Picking from crystals that contain germanium by Debye temperature

Target Debye temperature: 429 K, within 10 K. Candidates: 11 crystals that contain germanium. Calculated one by one, PET-OMat-S, UPET. Table of candidates with their known mean atomic mass:

```
candidate            mean atomic mass (u)
Ta6Si2Ge (P-62m)                   134.94
Si7Ge (Pm)                          33.65
Nb3Ni3Si2GeSn (Pm)                  70.23
NiGe (Pnma)                         65.66
NbW2Si3Ge3 (I4mm)                   84.75
Co3PtGe4 (Pm)                       82.80
Si5GeSn2 (Cmm2)                     56.31
V2Si3Ge (C2)                        43.13
Ti4PdPt3Ge4 (P-43m)                 97.80
Fe3GeN (Cmcm)                       50.83
Si3Ge2SnN8 (C2)                     32.88
```

Earlier results on crystals that contain germanium: as the mean atomic mass rises, the Debye temperature mostly falls. A higher mean atomic mass usually means a lower Debye temperature. This guides which candidate to try.

Si3Ge2SnN8 first. Result: 688 K.

Over target, so higher mean atomic mass next. Candidate Ti4PdPt3Ge4, mean atomic mass 97.80 u. Result: 316 K.

Linear estimate: mean atomic mass near 78.08 u. Nearest remaining candidate is Co3PtGe4, at 82.80 u. Got 354 K.

Linear estimate for mean atomic mass: 53.19 u. Fe3GeN is closest among those left, with 50.83 u. Value 423 K.

The crystal we looked for is found. The search ends.